Among 10 crystals of space group Pc, the one with a transverse speed of sound of 4.974 km/s, within 0.080 km/s, was sought. The transverse speed of sound was calculated for one candidate at a time at the PET-OMAD-S level with UPET.

The following table lists the candidates together with their mean nearest-neighbour distance, taken from earlier calculations.

| candidate | mean nearest-neighbour distance (Å) |
|---|---|
| Cd2Sn2AsP3 | 2.52 |
| TaNbSb2 | 2.77 |
| Ta2AsP | 2.54 |
| VMo3C2 | 2.05 |
| Mg2SiGeN4 | 1.86 |
| GeSeS | 2.28 |
| Mg2SiSnN4 | 1.87 |
| HfTiS4 | 2.44 |
| TaNbN2 | 2.20 |
| AlGaSbAs | 2.50 |

Candidates were selected with the help of earlier results for crystals of space group Pc, which show that a larger mean nearest-neighbour distance mostly coincides with a lower transverse speed of sound.

The search was started with TaNbN2, giving 4.066 km/s. A crystal with a smaller mean nearest-neighbour distance was required, since the result was too low. For Mg2SiSnN4, with 1.87 Å, the calculation yielded 4.247 km/s. This result is too low, so a crystal with a smaller mean nearest-neighbour distance was chosen next: Mg2SiGeN4, whose mean nearest-neighbour distance is 1.86 Å. It gave 4.928 km/s. This crystal is therefore the one that was sought, and the search was ended.